Let me now determine at which share of Hf replaced by Zr the lattice parameter a of Hf3AlN (Cmcm) equals 3.282 Å to within 0.003 Å. I calculate it with PET-OMAD-S, running UPET. The runs I have available cover 0, 33.3, 66.7, 83.3 and 100 % and nothing in between.

My first calculation is at 33.3 %. It gives 3.308 Å. So far the result is too high, but one point alone does not show the direction. At 66.7 % I obtain 3.329 Å. The direction was wrong, so I turn round and go to 0 %. This gives 3.284 Å. That meets the target 3.282 Å within the tolerance, and I stop.

All the runs I went through are set out below in the order in which they were done.

```
share replaced (%)	a (Å)
33.3	3.308
66.7	3.329
0	3.284
```